In this example we had 12 iridium-doped crystals and wanted to find one with a maximum gap near the Fermi level of 1.222 eV, within 0.040 eV. We calculated the maximum gap near the Fermi level with r2SCAN in the unnamed plane-wave code, one candidate at a time.

Before starting, we collected the change in volume per atom of every candidate from earlier calculations, as shown in the following table.

```
candidate,crystal structure,defect,change in volume (%)
TaRuSb,half-Heusler,"Ir-doped, cell of 24 atoms",0.3
RuP4,P-1,"Ir-doped, cell of 30 atoms",0.3
In2S3,R-3c,"Ir-doped, cell of 30 atoms",-2.5
SnS,Pnma,"Ir-doped, cell of 32 atoms",-1.7
GaCuSe2,I-42d,"Ir-doped, cell of 32 atoms",-0.5
AlN,wurtzite,"Ir-doped, cell of 48 atoms",1.1
Cu2ZnSnSe4,I-4,"Ir-doped, cell of 32 atoms",-2.1
BaNi2As2O8,R-3,"Ir-doped, cell of 52 atoms",0.5
KNbO3,R3m,"Ir-doped, cell of 45 atoms",-2.0
SrTiO3,cubic perovskite,"Ir-doped, cell of 40 atoms",0.3
ZnS,P6_3mc,"Ir-doped, cell of 48 atoms",0.2
CdAs2,I4_122,"Ir-doped, cell of 24 atoms",-2.7
```

Among iridium-doped crystals, a larger change in volume per atom had mostly gone together with a larger maximum gap near the Fermi level in earlier results. This pattern helped us decide which candidate to try.

1. As the first candidate we took Ir-doped SnS. The result was 0.536 eV.
2. The result was below the target. We therefore picked Ir-doped TaRuSb, with a larger change in volume per atom of 0.3 %, and got 0.855 eV.
3. We were below the target. Following the rule of thumb, we tried Ir-doped AlN, whose change in volume per atom of 1.1 % is larger. The result was 1.233 eV.

We found our crystal: Ir-doped AlN, with 1.233 eV. In total we made three runs.